We seek the biaxial strain in the (10-10) plane at which MgZn5O6 (P31m) attains a density of 4.97 g/cm³, within 0.01 g/cm³, using PBE calculations in GPAW 26.7.0. Calculations are, however, available only at -1, 0, +1 and +2 %, so the answer must be drawn from these settings alone.

A first calculation at 0 % produces 5.03 g/cm³. +1 % is the setting taken next. The reasoning is straightforward: the value is at present too high, and stretching a crystal usually lowers its density. At +1 % the calculation gives 4.98 g/cm³. The target of 4.97 g/cm³ is thereby met to within the tolerance, and the search stops here.